Here we search for the biaxial strain in the (100) plane that gives MnSn2 (I4/mcm) a maximum atomic spin moment of 3.00 μB, within 0.01 μB, using LAK in VASP. All structures had first been relaxed with a separate method, PBEsol. The choice is limited to -2.25, -1.5, -0.75 and 0 %, the only settings at which runs can be made.

A first run at 0 % gives 3.05 μB. The first result, taken at an end of the range, was too high. That leaves settings on one side only, so we go on with -0.75 %, which yields 3.00 μB. The result is within the tolerance, so no more runs are needed. The search took two runs.